The task is to find the biaxial strain in the (010) plane at which Sc4AlInFe2 (Pmmm) has a density of 5.03 g/cm³, to within 0.01 g/cm³. The calculations use MACE-MPA-0 in MACE 0.3.16. For this question, results exist at -2.4, -1.2, 0, +1.2 and +2.4 % only.

The search starts at +2.4 %, and the value there is 4.81 g/cm³.
The value so far is too low. Since stretching a crystal usually lowers its density, the next setting to try is +1.2 %, which gives 4.88 g/cm³.
A linear estimate from the last two results puts the target near -1.4 %. We run the closest available setting, -1.2 %, and obtain 5.03 g/cm³.
Since this lies within the tolerance, the search is finished.